Which of 9 point defects in crystals that contain nitrogen has a defect formation energy of 2.57 eV, within 0.20 eV? The defect formation energy is calculated for one candidate at a time, with PBEsol in VASP 6.6.1.

Earlier calculations report the outward shift of the neighbours for all candidates. The values are collected in the following table.

| candidate | crystal structure | defect | mean outward shift of neighbours (Å) |
|---|---|---|---|
| Zr2Hf3CN4 | Cm | Zr vacancy (next to 6 N), cell of 29 atoms | 0.09 |
| YSc4GaN6 | P2/m | N vacancy (site 1 of 4), cell of 23 atoms | 0.07 |
| La2TiMoN4 | P-6m2 | Ti-on-Mo antisite, cell of 32 atoms | 0.02 |
| Sc2InBiN4 | P4/mmm | Bi vacancy, cell of 31 atoms | 0.05 |
| HfTiN | Cmmm | Ti-on-Hf antisite, cell of 24 atoms | −0.05 |
| ScAl2GaN4 | Cm | Ga-on-Sc antisite, cell of 32 atoms | −0.09 |
| HfTi3N4 | P4/mmm | N vacancy (next to 1 Hf and 5 Ti), cell of 31 atoms | 0.07 |
| YSc2Al2N5 | R3m | Sc vacancy (site 2 of 2), cell of 39 atoms | 0.11 |
| Al3InN4 | Pm-3m | Al-on-In antisite, cell of 32 atoms | −0.12 |

Earlier results for point defects in crystals that contain nitrogen show a trend. Those with a larger outward shift of the neighbours mostly have a higher defect formation energy. We use this to guide the choice.

The Bi vacancy in Sc2InBiN4 is the first candidate. It gives 0.07 eV. Since the value is too low, we move to a larger outward shift of the neighbours. The candidate is the Zr vacancy in Zr2Hf3CN4 (0.09 Å), which gives 3.06 eV. Too high. A crystal with a smaller outward shift of the neighbours is next. The N vacancy in YSc4GaN6 has 0.07 Å and gives 2.56 eV. This crystal meets the target. The search took three runs.